Pressure of Au (bcc) as a function of volume per atom: locating a target value

For Au (bcc), the volume per atom is sought at which the pressure equals -7.9 GPa within 0.5 GPa. The search uses RPBE as implemented in the unnamed code. It should be borne in mind that the workflow permits runs at 16.33, 17.073, 18.208, 20.042 and 20.784 Å³ alone.

A first calculation at 16.33 Å³ returns 22.6 GPa. It is known that a smaller volume means a higher pressure. With the present value too high, the search therefore moves to 18.208 Å³, which returns 2.9 GPa.

The last two points, joined by a straight line, meet the target at around 19.24 Å³. Taking the nearest available setting, 20.042 Å³, the result is -7.0 GPa. The step helped but fell short, and so 20.784 Å³, beyond it, is tried next. It gives -9.3 GPa. Linear interpolation between the results for 20.042 Å³ and 20.784 Å³ reaches the target of -7.9 GPa at about 20.33 Å³, which is not an available setting. Neither neighbour lies within tolerance, and the nearer result is that of 20.042 Å³, at -7.0 GPa.